### Dependence of the lattice parameter b of MgZn2TeSe2 (Cmc2_1) on share of Zn replaced by Cd

This section determines the share of Zn replaced by Cd for which the lattice parameter b of MgZn2TeSe2 (Cmc2_1) is 22.54 Å within 0.05 Å. All runs use MACE-MPA-0 in MACE. Runs are available at 0, 25, 50, 75 and 100 % and at no intermediate or further settings.

The first calculation is done at 25 % and gives 22.39 Å. The value is below the target, and the direction of change is not yet known, so a second run is done at 0 %, giving 22.02 Å. The wrong direction was chosen in the last step, so the next setting is 50 %. It gives 22.51 Å. This meets the target within the tolerance. The search stops here, with three runs made in total.

The table below records each of the runs described above in the sequence in which they were carried out.

```
share replaced (%),b (Å)
25,22.39
0,22.02
50,22.51
```